Calculations with PBE+D3(BJ) in VASP 6.6.1 are carried out at several values of the pressure until the Fermi velocity of Hg3Sb (Pmmm) lies within 0.020 ×10⁵ m/s of 9.233 ×10⁵ m/s. The geometries were taken from an earlier relaxation with PBEsol. Calculations are available at the following settings only: 0, 2, 4 and 8 GPa.

The search begins at 0 GPa, which gives 9.110 ×10⁵ m/s.
The search began at the end of the range. That first value was too low. So the remaining settings all lie on one side. Next comes 2 GPa, which gives 9.220 ×10⁵ m/s.
This falls within the tolerance of the target, so the search ends.